Calculations with rVV10 in the unnamed code are used to find, among 13 crystals of space group P3m1, one whose effective hole mass is 1.4 mₑ within 0.1 mₑ. Candidates are taken one at a time. Earlier calculations provide the minimum direct gap of every candidate, as listed in the following table.

| candidate | minimum direct gap (eV) |
|---|---|
| GeBi2Sb2S7 | 0.47 |
| GeBi3SbTe7 | 0.32 |
| GeBiSb3S7 | 0.43 |
| PTeI | 0.77 |
| W2SeS3 | 1.27 |
| ScGe2SbS5 | 0.89 |
| Ga3InS4 | 0.79 |
| Pt4SeS3O4 | 0.73 |
| Pb3I5Br | 1.95 |
| SnPBr | 0.96 |
| MgHfGe2O5 | 1.03 |
| W2MoTe6 | 0.86 |
| SiGe | 0.52 |

Previous work on crystals of space group P3m1 shows that a larger minimum direct gap usually goes with a larger effective hole mass. Within crystals of space group P3m1, this serves as a guide when choosing which candidate to calculate.

The first calculation, for GeBi3SbTe7, yields 0.1 mₑ.

Too low, so the search moves to a larger minimum direct gap. Ga3InS4, at 0.79 eV, yields 0.3 mₑ.

This is too low, so the next candidate has a larger minimum direct gap: MgHfGe2O5, with 1.03 eV. It gives 4.4 mₑ.

A linear estimate based on the last two results puts the required minimum direct gap at about 0.85 eV. The nearest candidate left is W2MoTe6, with 0.86 eV, and the calculation gives 1.4 mₑ.

Being within the tolerance, this crystal satisfies the search, and no further candidates are examined.